We have 10 crystals of space group P3m1 and want one whose transverse speed of sound is 2.2 km/s, give or take 0.1 km/s. The transverse speed of sound is calculated with MACE-MPA-0 in MACE 0.3.16, one candidate at a time. From previous calculations we know the mean nearest-neighbour distance for every candidate. Here they are:

| candidate | mean nearest-neighbour distance (Å) |
|---|---|
| CoNiRu | 2.521 |
| YAlInN3 | 2.243 |
| Al2SbAs | 2.528 |
| CuAg2Bi | 2.782 |
| HfTiVN3 | 2.132 |
| Si7SnC8 | 1.911 |
| Co3Cu2Pd | 2.518 |
| ZrNb2VN4 | 2.184 |
| AlGa2SbAs2 | 2.518 |
| WMoSiC | 2.291 |

We lean on earlier results for crystals of space group P3m1, in which a larger mean nearest-neighbour distance mostly goes together with a lower transverse speed of sound.

We began with Co3Cu2Pd, whose transverse speed of sound comes out at 2.9 km/s. Too high. Going to a larger mean nearest-neighbour distance, we tried Al2SbAs (2.528 Å) and got 2.7 km/s. The result is above the target, so the next pick has a larger mean nearest-neighbour distance. That is CuAg2Bi, with 2.782 Å, and it gives 0.9 km/s. Here is where things stand: no remaining candidate has a mean nearest-neighbour distance between 2.528 Å and 2.782 Å, which is the window the results and the search rule point to. The nearest value we found was 2.7 km/s, for Al2SbAs. That closes the search.